### A crystal with a set formation energy, sought among crystals that contain niobium

The 9 candidates are crystals that contain niobium, and the aim is a formation energy of -0.72 eV/atom within 0.10 eV/atom. Calculations use LDA in Quantum ESPRESSO 7.5, one candidate per run.

Earlier calculations give the following values of volume per atom for the candidates.

```
candidate	structure	volume per atom (Å³)
NbAlO4	P-4m2	9.4
Nb2W3Mo2	C2/m	15.7
Ta3Nb	P4/mmm	17.2
TaNbW2Mo2	Amm2	15.8
TiNbAl4	Amm2	15.3
Nb2W	I4/mmm	16.5
LiNbCrO4	Imma	10.2
LiNbO3	R3c	10.2
TaNb3C2N2	Cm	12.3
```

Among crystals that contain niobium, a larger volume per atom has mostly gone with a higher formation energy in earlier results. The choice is guided by this.

For LiNbCrO4, taken first, the formation energy is -2.52 eV/atom.

The result is too low, so a crystal with a larger volume per atom is taken next: TiNbAl4, with 15.3 Å³. It gives -0.41 eV/atom.

The result is too high, so a crystal with a smaller volume per atom is taken next: TaNb3C2N2, with 12.3 Å³. It gives -0.91 eV/atom.

Between 12.3 Å³ and 15.3 Å³ is where the volume per atom of the wanted crystal is expected to lie, according to the results obtained and the rule followed. No untried candidate is found there, so the search is ended without a match. Of the crystals computed, TaNb3C2N2 came closest, at -0.91 eV/atom. In total, three runs were made.